### Search over pressure for a target density of LuAuSn (half-Heusler)

At which pressure does the density of LuAuSn (half-Heusler) reach 11.28 g/cm³, within 0.02 g/cm³? PBE calculations in VASP are used to find out. No settings other than 0, 1, 2 and 3 GPa can be run.

Starting from 0 GPa gives 11.03 g/cm³.
The current value is too low. It is known that pressure raises the density. Accordingly, 1 GPa comes next and yields 11.16 g/cm³.
A linear estimate from the last two points gives about 1.9 GPa. The closest setting available, 2 GPa, gives 11.28 g/cm³.
With the result this close to 11.28 g/cm³, within the tolerance, no further runs are needed. The search took three runs.